Goal: an electron affinity of 1.5 eV, with a tolerance of 0.1 eV. Candidates: 16 films that contain oxygen. Method: PBEsol in GPAW, one crystal per run.

Below, the mean nearest-neighbour distance of each candidate, taken from earlier calculations.

\begin{tabular}{lrrr}
\hline
candidate & crystal structure & film & mean nearest-neighbour distance (Å) \\
\hline
TaAlO4(010) & C2/c & 10.0 Å & 1.8465 \\
Mg5Zn3Cu2O10(11-20) & – & 8 Å, Cu at the surface & 1.9073 \\
Cs2O(11-20) & R-3m & 10.3 Å & 2.6668 \\
Y2TeO6(10-11) & R-3 & 19.5 Å & 1.9695 \\
SiGeO4(001) & C2 & 12.7 Å & 1.6582 \\
Sc2TeSeO(11-20) & R3m & 3.7 Å & 2.3211 \\
NbSi2BiO8(100) & I-4m2 & 10.2 Å & 1.7327 \\
NaNO2(010) & Imm2 & 13.6 Å & 1.5446 \\
MgZr2O5(001) & Cmcm & 5.2 Å & 1.9274 \\
Ta2O5(010) & Pmmn & 6.5 Å & 1.9277 \\
AlCoO3(11-20) & R-3 & 7.2 Å & 1.8372 \\
MgV2O6(110) & C2/m & 13.0 Å & 1.7241 \\
ScTaO4(100) & I-4m2 & 5.9 Å & 1.9300 \\
MgO(001) & rock salt & 4.2 Å & 2.1098 \\
HfSiO4(010) & Cmmm & 6.5 Å & 1.8360 \\
AlPO4(100) & I-4 & 10.1 Å & 1.5850 \\
\hline
\end{tabular}

For films that contain oxygen, a larger mean nearest-neighbour distance has mostly come with a smaller electron affinity in earlier results, and the choice uses this. HfSiO4(010) comes first, with an electron affinity of 5.3 eV. The last result is above the target, so the search moves to a larger mean nearest-neighbour distance. Cs2O(11-20), with 2.6668 Å, gives 1.4 eV. That matches 1.5 eV within the tolerance, so this is the crystal.